One candidate at a time, the mean nearest-neighbour distance is calculated with PBE in VASP until one of 15 crystals of space group Pmmm that contain sulfur gives 2.771 Å within 0.040 Å.

The table gives the known mean atomic mass of each candidate.

```
candidate,mean atomic mass (u)
Ta2NbMoS8,67.27
Pb4Se3S,137.22
Sr2Zr2S3O3,50.19
RbHf2AlSO5,58.15
Cu3CS,46.94
CaMnSO,35.77
CaFeSO,36.00
MgCuSO,33.98
CuPbSO,79.70
Pb2SeS,131.36
SrCuSO,49.81
CaCuSO,37.92
Ge4Se3S,69.94
TaNbVMoS8,56.44
Mg2Sn2TeSe2S,75.45
```

Guide for the search: in crystals of space group Pmmm that contain sulfur, earlier results pair a higher mean atomic mass mostly with a larger mean nearest-neighbour distance. For Mg2Sn2TeSe2S, calculated first, the result is 2.868 Å. A lower mean atomic mass should lower the result. Candidate Ta2NbMoS8 (67.27 u) gives 2.419 Å. From a linear estimate the target lies at a mean atomic mass of about 73.68 u. Ge4Se3S, with 69.94 u, comes nearest of those left and gives 2.784 Å. This crystal meets the target within tolerance, found after three runs. End of search.